At what biaxial strain in the (0001) plane is the longitudinal speed of sound of ZnSiN2 (R3m) equal to 8.18 km/s, within 0.02 km/s? PBEsol calculations in Quantum ESPRESSO give the answer. The search is limited to -4.5, -3, -1.5 and 0 %, as runs at other settings are not possible.

A run at -4.5 % yields 8.45 km/s.
Starting at the extreme setting left a value that is too high. Every remaining setting lies on one side. The next run uses -3 % and gives 8.32 km/s.
A linear estimate from the last two runs puts the target near -1.4 %. The closest setting, -1.5 %, gives 8.17 km/s.
Close enough to the target. Search finished after three runs.